The question was which biaxial strain in the (0001) plane gave TaSiC2 (P3m1) an in-plane stress of −3.966 GPa, within 0.400 GPa. It was answered with calculations using PET-OMAD-S in UPET. The set of settings at which runs could be made was restricted to -1, -0.5, +0.5 and +1 %.

At +1 %, the first run gave 3.633 GPa. Because more stretching needs more tensile stress, a result that was too high indicated which side to search next. The workflow ran −0.5 % and obtained −1.885 GPa. From the last two runs, a linear estimate placed the target near −1.07 %. The nearest available setting, −1 %, gave −3.868 GPa. The result lay close enough to the target of −3.966 GPa, so the search stopped here.